Problem: from 10 crystals of space group P3m1, find a crystal with a band gap of 2.1 eV (tolerance 0.1 eV). The band gap is computed with PBE in VASP 6.6.1 for one candidate at a time. For each candidate, the table lists the formation energy obtained in earlier calculations.

```
candidate     formation energy (eV/atom)
Ca3Se2S                            −1.99
MgSn5O6                            −1.22
Ba2SrZrSn2O9                       −2.56
FeCoNi                              0.03
Zn5PbSe3S3                         −0.64
Zn2BeSeS2                          −0.77
Mg2Cd4SeS5                         −0.87
TiHgN2                             −0.22
Ta2Nb4C3N3                         −0.85
KTiTlF6                            −3.01
```

For crystals of space group P3m1, earlier results suggest that a higher formation energy usually comes with a smaller band gap, so the choice follows that trend.

1. The first candidate is FeCoNi. Its band gap comes out as 0.0 eV.
2. The result is below the target. The next candidate should have a lower formation energy, and MgSn5O6 (formation energy −1.22 eV/atom) gives 0.8 eV.
3. This is too low, so a crystal with a lower formation energy is taken next: Ba2SrZrSn2O9, with −2.56 eV/atom. It gives 2.5 eV.
4. From a linear estimate, the target corresponds to a formation energy of roughly −2.24 eV/atom. We therefore calculate Ca3Se2S, whose formation energy of −1.99 eV/atom is nearest to this, and obtain 2.0 eV.

This matches the target of 2.1 eV within the tolerance. The crystal sought has been found.